Matching a wanted band gap within crystals of space group R-3c

The goal is a crystal with a band gap of 0.82 eV. A deviation of up to 0.20 eV is accepted. There are 11 crystals of space group R-3c to choose from. We calculate them one by one with LDA in CP2K. The geometries come from an earlier relaxation with PBE. The mean atomic mass of each candidate is already known. The table lists it.

| candidate | mean atomic mass (u) |
|---|---|
| YAlO3 | 32.8 |
| Ni2O3 | 33.1 |
| MnCO3 | 23.0 |
| NaNO3 | 17.0 |
| Cr2O3 | 30.4 |
| Al2O3 | 20.4 |
| In2O3 | 55.5 |
| Ga2O3 | 37.5 |
| Zr3N2 | 60.3 |
| TlFeO3 | 61.6 |
| LaGaO3 | 51.3 |

Earlier work on crystals of space group R-3c shows a trend. A higher mean atomic mass mostly comes with a smaller band gap. The next candidate is chosen with this in mind.

The search begins with Al2O3, which gives a band gap of 5.62 eV. The result is too high. We turn to a higher mean atomic mass and choose Zr3N2 (60.3 u). It yields 0.00 eV. The last two results suggest, on a straight line, a mean atomic mass of about 54.5 u. So In2O3 comes next, with 55.5 u. It gives 0.75 eV. This crystal meets the target of 0.82 eV. No more candidates need testing.